## How the volume per atom of GaAlAs2 (P-4m2) depends on strain along [001] under uniaxial stress

The target is a volume per atom of 22.49 Å³ for GaAlAs2 (P-4m2), within 0.01 Å³. I varied the strain along [001] under uniaxial stress and calculated each setting with PBEsol in Quantum ESPRESSO 7.5. I can only run it at -3.6, -2.4, -1.2 and 0 %.

At 0 %, the first result is 22.77 Å³. Right now the value is too high. Since stretching a crystal usually gives it more volume, I moved to −2.4 %. The value there is 22.58 Å³. From the last two runs, a linear estimate gives about −3.5 %. The closest available choice is −3.6 %. The result there is 22.49 Å³. That result meets the target within the tolerance. No further runs are needed.